The task is to find a crystal with an electron affinity of 3.647 eV among 11 sheets that contain indium. A result within 0.090 eV counts. We run PBEsol in Quantum ESPRESSO, one candidate at a time.

The table below lists the mean nearest-neighbour distance for each candidate. These values come from earlier calculations.

```
candidate  mean nearest-neighbour distance (Å)
Zn2In2O5                                2.1220
In4BrCl3                                2.8375
GaIn2Se3                                2.5493
In4Br3Cl                                2.9175
In2Te3                                  2.7959
GaIn2Te3                                2.6907
InBr                                    2.9602
NaInI4                                  2.9383
GaInSeS                                 2.4941
GaIn2S3                                 2.4223
In2TeS                                  2.6762
```

For sheets that contain indium, past results show a trend. When the mean nearest-neighbour distance is larger, the electron affinity is mostly smaller. We let this guide the search.

The first candidate is In4BrCl3. Its electron affinity comes out at 2.593 eV. To bring the value up, the next candidate has a smaller mean nearest-neighbour distance: GaIn2Se3 (2.5493 Å). The result is 4.279 eV. A linear estimate gives a mean nearest-neighbour distance of about 2.6573 Å. We choose In2TeS, whose mean nearest-neighbour distance of 2.6762 Å is the closest remaining. The calculation gives 3.656 eV. That is our crystal. In total we made three runs.